The question is which of 12 crystals of two elements reaches a phonon-limited resistivity at 300 K of 16.6 μΩ cm, within 0.8 μΩ cm. I compute the candidates one by one with r2SCAN in the unnamed code.

I list below the Drude plasma energy of each candidate, as known from earlier calculations.

| candidate | structure | Drude plasma energy (eV) |
|---|---|---|
| Zr2S | P6_3/mmc | 2.7 |
| CaSi2 | CdI2 type | 3.0 |
| MgAg | CsCl type | 8.6 |
| InAg5 | R32 | 7.2 |
| WMo | Fd-3m | 7.5 |
| In3Au2 | P-3m1 | 7.6 |
| Nb2C | Pnnm | 3.8 |
| Ir2Sb | antifluorite | 6.9 |
| Cu2Ir | CdI2 type | 6.8 |
| V3W | P4/mmm | 7.4 |
| TiAu | P4/nmm | 4.1 |
| IrRu | WC type | 8.2 |

My choice was guided by earlier results for crystals of two elements. In these, a higher Drude plasma energy mostly comes with a lower phonon-limited resistivity at 300 K.

The first candidate is Cu2Ir, with a phonon-limited resistivity at 300 K of 9.8 μΩ cm. That is too low, so I take a crystal with a lower Drude plasma energy next: TiAu, with 4.1 eV. It gives 16.1 μΩ cm. This crystal meets the target of 16.6 μΩ cm, which ends the search.